The target is a minimum optical phonon frequency of 147.60 cm⁻¹ ± 1.00 cm⁻¹ for CoGe (P2_13). The pressure is varied and each setting is evaluated with PBE in GPAW. Calculations are available only at the following settings: 0, 5, 10, 15 and 20 GPa.

Starting at 20 GPa, the calculation returns 158.23 cm⁻¹.

With the first result, obtained at the end of the range, exceeding the target, the remaining candidates all lie on one side. 10 GPa follows and yields 148.26 cm⁻¹.

This lies within the tolerance, and the search ends.